Using GPAW with PBEsol, I searched for the shear strain between [001] and [010] at which the mean nearest-neighbour distance of TiGe2 (Fddd) comes to 2.6077 Å, within 0.0004 Å. For this check, the available settings are 0, +1.5, +3 and +4.5 %, so the answer has to come from one of those.

Starting point +4.5 %, result 2.6019 Å. First run: an extreme setting, and the value is too low. There is nothing further out in that direction, so the search moves the other way. +3 % gives 2.6047 Å.

A linear estimate gives about +1.4 %. The closest available setting is +1.5 %, with 2.6076 Å. Done. At +1.5 % the result is 2.6076 Å, within range of 2.6077 Å, after three runs.